Out of 12 crystals of three elements, which one has a minimum direct gap of 2.08 eV within 0.20 eV? Candidates are calculated one at a time with r2SCAN+rVV10 in VASP 6.6.1 to answer this. The geometries used here come from an earlier relaxation with r2SCAN.

Below are the candidates together with their mean atomic mass, which is known already.

| candidate | structure | mean atomic mass (u) |
|---|---|---|
| CaZrN2 | R-3m | 39.83 |
| LaCrSe3 | R-3c | 85.56 |
| ScInN2 | I4_1/amd | 46.95 |
| Ca6GeO8 | Fm-3m | 29.41 |
| Ca2SiO4 | Pnma | 24.61 |
| InCdBr3 | Pnma | 93.39 |
| FeBO3 | R-3c | 22.93 |
| GaIn5N6 | P3m1 | 60.66 |
| LiTaS3 | R3c | 56.81 |
| Rb2SnCl6 | Fm-3m | 55.82 |
| LiGaO2 | I4_1/amd | 27.17 |
| Sc3GaO6 | R3 | 30.06 |

Earlier results for crystals of three elements show that those with a higher mean atomic mass mostly have a smaller minimum direct gap, which helps guide the choice of the next candidate.

The first candidate is Ca6GeO8, and its minimum direct gap comes out at 3.14 eV. That is too high, so the next candidate should have a mean atomic mass that is higher: ScInN2, with 46.95 u. It gives 2.14 eV. This crystal fits the requirement, so no further candidates need to be checked.